## Which of the films that contain phosphorus has the wanted ionisation energy

This part records a search among 12 films that contain phosphorus for an ionisation energy of 2.12 eV, within 0.10 eV. Each candidate was calculated on its own with r2SCAN in VASP 6.6.1. The geometries were relaxed with PBE in a separate step before I ran these calculations. From earlier calculations I already have the band gap of every candidate. They are listed here:

```
candidate         crystal structure                   film  band gap (eV)
SrCuP(11-20)               P6_3/mmc                  4.1 Å           1.11
Ga5As3P2(11-20)                 R3m                  4.0 Å           1.97
K3P(0001)                  P6_3/mmc                 15.2 Å           0.51
Al2InP3(100)                 Cmc2_1                 17.9 Å           2.02
Al4Bi2SbP(11-20)               P3m1                  4.3 Å           1.79
AlP(110)                zinc blende                 11.7 Å           1.62
Ga2SbP(110)                       –  9 Å, P at the surface           0.52
BaFe2P2O8(100)                  P-1                  4.0 Å           1.19
In5As4P(100)                  I-4m2                  8.7 Å           1.13
Ga2In3P5(100)                 I-4m2                  6.1 Å           0.72
AlIn4As4P(11-20)                R3m                  6.4 Å           0.81
Ga5Sb2As2P(100)                Imm2                  6.3 Å           0.54
```

In my earlier results for films that contain phosphorus, those with a larger band gap mostly also have a higher ionisation energy. I used this to guide the choice, but only within films that contain phosphorus.

I calculated In5As4P(100) first. The result was 5.20 eV.

That is too high, so I moved to a crystal with a smaller band gap: Ga2SbP(110), at 0.52 eV. It gave 5.07 eV.

Since the result was too high, the next candidate needed a smaller band gap. I chose K3P(0001), with 0.51 eV, and got 2.06 eV.

Since this result is within the tolerance, I stopped here. This is the crystal the search was for.